## Selecting from crystals with the Heusler structure by maximum zone-centre phonon frequency without LO shift

Among 13 crystals with the Heusler structure, one with a maximum zone-centre phonon frequency without LO shift of 267 cm⁻¹, within 7 cm⁻¹, is sought. Candidates are calculated one at a time with MACE-MPA-0 in MACE.

For all candidates the mean atomic mass is known beforehand:

```json
[
  {"candidate": "NbNiMo2", "mean atomic mass (u)": 86},
  {"candidate": "HfFe2C", "mean atomic mass (u)": 76},
  {"candidate": "CuAu2Sn", "mean atomic mass (u)": 144},
  {"candidate": "InNi2Ge", "mean atomic mass (u)": 76},
  {"candidate": "Mg2AgAu", "mean atomic mass (u)": 88},
  {"candidate": "ZrFe2C", "mean atomic mass (u)": 54},
  {"candidate": "CrBe2Co", "mean atomic mass (u)": 32},
  {"candidate": "TbGaCd2", "mean atomic mass (u)": 113},
  {"candidate": "TaRuGe2", "mean atomic mass (u)": 107},
  {"candidate": "NaLi2Sb", "mean atomic mass (u)": 40},
  {"candidate": "LiIn2Sn", "mean atomic mass (u)": 89},
  {"candidate": "TiFe2C", "mean atomic mass (u)": 43},
  {"candidate": "MnAlCu2", "mean atomic mass (u)": 52}
]
```

Earlier results for crystals with the Heusler structure show that those with a higher mean atomic mass mostly have lower values of maximum zone-centre phonon frequency without LO shift. This guides the choice.

The search starts with CuAu2Sn: 116 cm⁻¹. Too low. Moving to a lower mean atomic mass, the next candidate is LiIn2Sn (89 u), which yields 163 cm⁻¹. That is too low, so a crystal with a lower mean atomic mass comes next: MnAlCu2, with 52 u. It gives 269 cm⁻¹. That meets the target of 267 cm⁻¹, and the search stops after three runs.